# Mean nearest-neighbour distance of Pd (fcc) and the biaxial strain in the (001) plane required for a given value

At what biaxial strain in the (001) plane does the mean nearest-neighbour distance of Pd (fcc) reach 2.6627 Å, within 0.0040 Å? Calculations with LDA in GPAW 26.7.0 are used to answer this. Calculations are available at the following settings only: -3, -2, -1 and 0 %.

At 0 %, the starting point, the result is 2.7167 Å. The value so far is too high. Since stretching a crystal usually moves its atoms apart, the next setting is −2 %, which gives 2.6623 Å. The result meets the target within the tolerance, and the search stops here, after two runs. Exactly 2.6627 Å would correspond, on interpolation between the runs, to about −1.99 %.